## Searching crystals of space group Fdd2 for a target band gap

We look for a band gap of 2.280 eV, within 0.090 eV, among 10 crystals of space group Fdd2. Each candidate is calculated in turn with PBEsol in VASP.

The mean atomic mass of each candidate is already known and is listed below.

| candidate | mean atomic mass (u) |
|---|---|
| P2S5 | 31.75 |
| As2O5 | 32.83 |
| Cs2Te | 131.14 |
| Ca3P4 | 34.88 |
| BaSbBr | 113.00 |
| P2Se5 | 65.26 |
| Eu2AlPd2 | 108.75 |
| P2O5 | 20.28 |
| HfP2S6 | 48.09 |
| GeSe2 | 76.86 |

The choice is guided by a trend seen earlier for crystals of space group Fdd2. Those with a higher mean atomic mass mostly show a smaller band gap.

We start with Eu2AlPd2. Its band gap comes out as 0.000 eV.

The value falls short, so the next choice is HfP2S6, with a lower mean atomic mass of 48.09 u. It comes out at 2.286 eV.

Since this lies within the tolerance, the search ends with this crystal.